I searched for the pressure at which the calculated volume per atom of Ta5MoC6 (C2/m) equals 10.529 Å³ within 0.030 Å³. All runs used PBEsol in VASP. I could run the calculations only at the following settings: 0, 5, 10 and 20 GPa.

The first run, at 0 GPa, gave 10.840 Å³.
The last result was too high, and because pressure lowers the volume per atom, the following run used 5 GPa. It returned 10.689 Å³.
From a straight line through the previous two runs, I estimated about 10.3 GPa. The nearest setting available was 10 GPa, where the value came out as 10.548 Å³.
This is within the tolerance, so the search ended there after three runs.